In this example, runs with PET-MAD-S 1.6+D3(BJ) in UPET 0.3.1 are made at different settings of biaxial strain in the (100) plane until the strain normal to the plane of YTaO4 (P2/c) lies within 0.1 % of 0.8 %. The setting can take only the values -1, -0.5, +0.5 and +1 %, and each run uses one of these.

The first run, at +1 %, gives -0.7 %. The current value is too low, and a crystal that is stretched in a plane usually gets thinner across it. Accordingly, +0.5 % is chosen next. It gives -0.3 %.

From a linear estimate based on the last two runs, the target should be reached at roughly -0.88 %. The nearest available setting is -1 %, so the next run is made there. It gives 0.7 %. Since this value is within the tolerance, no further run is needed. In total, the search took three runs.